Strain along [1-100] under uniaxial stress as a control on the minimum direct gap of AlIn5AsP5 (P3m1)

My aim in this section is to find the strain along [1-100] under uniaxial stress at which AlIn5AsP5 (P3m1) attains a minimum direct gap of 1.01 eV, to within 0.01 eV. The calculations were done with HSE03, using the unnamed code. The geometries come from an earlier relaxation with PBEsol. Calculations are available only at the following settings: 0, +0.8, +1.6 and +2.4 %.

The run at +1.6 %, with which I began, gives 1.06 eV. Being above the target, this result calls for a second run to establish the direction. At 0 % I obtain 1.15 eV.

The straight line through the previous two results meets the target near +2.49 %. I chose +2.4 % as the closest setting and obtained 1.01 eV. This lies within the tolerance of the target, so I end the search here, after three runs.